The task is to find the strain along [001] under uniaxial stress at which SiO2 (I4_1/amd) has a volume per atom of 8.274 Å³, to within 0.006 Å³. The calculations use non-SCC DFTB in DFTB+. Only the following settings are available for runs: -2, -1, 0, +1 and +2 %.

We begin at 0 % and obtain 8.180 Å³. Our current result is too low. We know that stretching a crystal usually gives it more volume, and this tells us to move to +1 %. There the value is 8.229 Å³. A straight line through the last two runs reaches the target at about +1.9 %. The nearest available setting is +2 %, which gives 8.277 Å³. The value falls within the tolerance, so no further runs are needed. In all, the search took three runs.